At which share of Al replaced by Ga does Al4C3 (R-3m) have a median optical transition energy of 5.953 eV? A deviation of up to 0.060 eV is accepted. The search uses HLE16 calculations run in VASP 6.6.1. Before these calculations, all structures were relaxed with r2SCAN. Calculations can be performed at 0, 25, 62.5, 87.5 and 100 % and at no other setting.

The first run is made at 87.5 %. It gives 5.025 eV. The value is too low. A single run cannot show the direction. So a second run is made at 100 %, giving 4.942 eV.

The target lies the other way. The run at 25 % gives 5.912 eV. The condition is fulfilled. No further runs are needed.

All runs from this protocol are collected in the following table. They appear in the order of execution.

| share replaced (%) | median optical transition energy (eV) |
|---|---|
| 87.5 | 5.025 |
| 100 | 4.942 |
| 25 | 5.912 |